At what biaxial strain in the (010) plane does the density of Mg3AsP (Pmm2) come to 2.51 g/cm³ (within 0.01 g/cm³)? To find out, we ran SevenNet-l3i5 calculations in SevenNet. Runs can only be done at the following settings: -3, -1.5, 0, +1.5 and +3 %.

Our first run is at 0 %, with a result of 2.56 g/cm³. Running +1.5 % next gives 2.50 g/cm³. The choice of side comes from the fact that stretching a crystal usually lowers its density, and the value before it was too high. This is close enough to the target of 2.51 g/cm³, which ends the search after two runs. An interpolation between the runs puts exactly 2.51 g/cm³ at roughly +1.25 %.